Finding the share of Ga replaced by Al that gives Ga2InN3 (Cm) a chosen volume per atom

The aim is to find the share of Ga replaced by Al at which Ga2InN3 (Cm) has a volume per atom of 12.641 Å³, within 0.040 Å³. Each run is a PET-OMat-S+D3(BJ) calculation in UPET. Only 0, 25, 50, 75 and 100 % are possible as settings for the runs.

A first run at 0 % gives 12.842 Å³.

An end setting was tried first, and the value it gave lies above the target. The remaining candidates are therefore all on one side. 25 % is next and yields 12.628 Å³.

This result is close enough to the target, so no further run is needed.